A search over the thickness of a film with (11-20) faces for a target ionisation energy of AlGa2SbAs2 (P3m1)

The target is an ionisation energy of 4.895 eV for AlGa2SbAs2 (P3m1), with a tolerance of 0.020 eV. The setting to be varied is the thickness of a film with (11-20) faces. All runs use PBE in Quantum ESPRESSO 7.5. Runs are possible at 4.2, 6.3, 8.4 and 10.4 Å, and at no other setting.

A first calculation at 4.2 Å yields 5.190 eV. The value from the first run is too high. That run used the outermost setting, so nothing lies further in that direction. We therefore turn to 8.4 Å, and obtain 4.902 eV. This lies within the tolerance of the target, so the search ends.